At which strain along [001] under uniaxial stress does the maximum zone-centre phonon frequency without LO shift of HfN (rock salt) reach 494.7 cm⁻¹, within 0.8 cm⁻¹? Calculations with r2SCAN in the unnamed plane-wave code answer this. The available settings are limited to 0, +1, +2 and +3 %.

The run at +3 % comes first and gives 503.8 cm⁻¹. With the extreme setting, the first result was too high. The search therefore continued on the one remaining side with +1 %, which gave 496.9 cm⁻¹. A straight line through the last two runs reaches the target at about +0.4 %. The nearest available setting, 0 %, gives 492.7 cm⁻¹. The target of 494.7 cm⁻¹ falls between the results of the neighbouring settings 0 % and +1 %. No setting lies between them, and neither result is within the tolerance. 0 % gives the closest value, 492.7 cm⁻¹. Linear interpolation estimates the crossing at about +0.5 %.